Which of these 15 crystals of three elements reaches a maximum atomic spin moment of 1.8 μB (within 0.2 μB)? We check one candidate after another with PBE+U calculations in VASP 6.6.1.

Earlier calculations give the volume per atom for each candidate:

```
candidate	volume per atom (Å³)
CaV4O9 (P4/n)	13.2
Co6OF11 (Amm2)	11.8
Fe4Bi2O9 (P2_1/c)	14.2
Ca3Ni2O5 (Cm)	12.7
Ba3MnO5 (I4/mcm)	17.7
GdNb6Sn5 (R-3m)	21.3
Ti2V4O9 (P-3c1)	10.8
Gd3Ga4Cu4 (Cm)	19.2
Gd14Sn3As12 (R3)	25.4
MgFe11O16 (Pmm2)	11.3
MnRh2O4 (spinel)	11.9
Gd2Ga5Cu3 (Ibam)	17.9
Lu2Cr2O7 (I4_1/amd)	11.1
VGa3O6 (R3)	10.3
EuPdGe2 (Immm)	21.3
```

For crystals of three elements, earlier results suggest that the volume per atom and the maximum atomic spin moment tend to rise together: a larger volume per atom mostly means a larger maximum atomic spin moment. That guides which candidate to try.

Starting with EuPdGe2, we get 6.7 μB. The result is above the target, so we move to a smaller volume per atom and try Ti2V4O9, at 10.8 Å³. It gives 2.5 μB. Too high, so the next candidate should have a smaller volume per atom. We take VGa3O6 (10.3 Å³) and get 1.9 μB. This is close enough to the target of 1.8 μB, so the search ends with this crystal after three runs.